To find the pressure at which InN (wurtzite) attains a density of 6.763 g/cm³, within 0.010 g/cm³, we performed a series of TPSS calculations with VASP. Since runs are possible only at 0, 1.5, 3 and 4.5 GPa, the answer is restricted to these values.

At 0 GPa, the initial run gives 6.686 g/cm³. It is known that pressure raises the density. As the current result was too low, this pointed to 1.5 GPa as the next setting, and the run there gave 6.763 g/cm³. This is close enough to the target of 6.763 g/cm³ to fall within the tolerance, which ended the search.